Control of the minimum direct gap of GaN (zinc blende) through the thickness of a film with (110) faces

We sought the thickness of a film with (110) faces at which the minimum direct gap of GaN (zinc blende) reaches 3.33 eV, within 0.01 eV. The minimum direct gap was calculated with PBE0@PBE in GPAW. Before these calculations, the structures were relaxed with PBE. Only 6.4, 8, 9.6 and 11.3 Å are available as settings for the runs.

A first calculation at 6.4 Å yields 3.43 eV. An extreme setting was tried first. It gave a value that was too high, which left settings on one side only. The second run, with 9.6 Å, gave 3.31 eV. The target lies between the results at 6.4 Å and 9.6 Å. The next run is at 8 Å, between the two. It gives 3.33 eV. This meets the target within the tolerance. The search required three runs.